# Searching crystals of space group Amm2 for a wanted value of effective hole mass

We searched among 12 crystals of space group Amm2 for one with an effective hole mass of 0.45 mₑ, within 0.03 mₑ, calculating the effective hole mass of one candidate at a time with LDA in CP2K.

From earlier calculations, the band gap was available for all candidates, as shown here.

```
candidate   band gap (eV)
Al2GaB3N6             1.8
GaIn3P4               0.5
ZnSn3O4               0.7
SnSiO3                0.8
ZrTiAl4O10            3.2
GaB5P3N3              0.4
Mg4TeS3               1.4
Al4SbAs3              0.9
Al4As3P               1.3
InB5P3N3              0.3
MgZn2CdO4             0.6
AlB5P3N3              0.4
```

For crystals of space group Amm2, earlier results indicated that a larger band gap mostly went with a larger effective hole mass. We used this to choose among the candidates.

Starting with InB5P3N3, we found an effective hole mass of 0.10 mₑ.

The last value fell short of the target, so Al4As3P, with its larger band gap of 1.3 eV, was calculated next, giving 0.26 mₑ.

Since the value was below the target, the search moved to a larger band gap with Al2GaB3N6, at 1.8 eV, which gave 0.89 mₑ.

Treating the last two results as lying on a straight line suggested a band gap of about 1.5 eV, so Mg4TeS3, with 1.4 eV, was calculated next, yielding 0.45 mₑ.

The value was close enough to 0.45 mₑ, and the search stopped with this crystal.